The question is which of 9 crystals that contain lithium has a formation energy of -1.396 eV/atom. A tolerance of 0.050 eV/atom is allowed. Each candidate is calculated one at a time with PBEsol in VASP. Each candidate's mean nearest-neighbour distance was calculated before. The values are listed here.

| candidate | mean nearest-neighbour distance (Å) |
|---|---|
| LiIn4F5 (R-3m) | 2.48 |
| Li2InPb (P6_3/mmc) | 2.87 |
| Li2CdAg (F-43m) | 2.80 |
| LiPdPt3 (P2_1/m) | 2.68 |
| LiIn2Pt (Heusler) | 2.82 |
| LiTaSe3 (R3c) | 2.49 |
| LiBi2 (Cmcm) | 3.22 |
| LiPbAs (P4_2/mmc) | 2.62 |
| LiTa2Mo (Heusler) | 2.74 |

Among crystals that contain lithium, a larger mean nearest-neighbour distance mostly goes with a higher formation energy. Earlier results show this. We use it to pick the next candidate.

We start with LiPbAs. The result is -0.172 eV/atom. Too high. The next candidate needs a smaller mean nearest-neighbour distance. We take LiIn4F5, at 2.48 Å. The result is -1.751 eV/atom. The last two results define a straight line. It reaches the target at a mean nearest-neighbour distance of roughly 2.51 Å. The nearest candidate left is LiTaSe3, at 2.49 Å, which gives -0.765 eV/atom. Final step: no candidate qualifies. The results so far call for a mean nearest-neighbour distance between 2.48 Å and 2.49 Å. The search rule points to the same range. None of the candidates not yet tried lies there. Of all three runs, the closest result was -1.751 eV/atom, for LiIn4F5.